# Grüneisen parameter of ZnS (zinc blende) as a function of share of Zn replaced by Hg

This record follows a search for the share of Zn replaced by Hg that brings the Grüneisen parameter of ZnS (zinc blende) to 0.53, within 0.02. All runs used PBEsol in VASP 6.6.1. Calculations are available only at the following settings: 0, 25, 50, 75 and 100 %.

A first calculation at 100 % yields 0.34.

With the first run at the edge of the range and its value too low, there is just one direction left. We continue with 75 % and obtain 0.53.

This is within the tolerance, so the search stops here.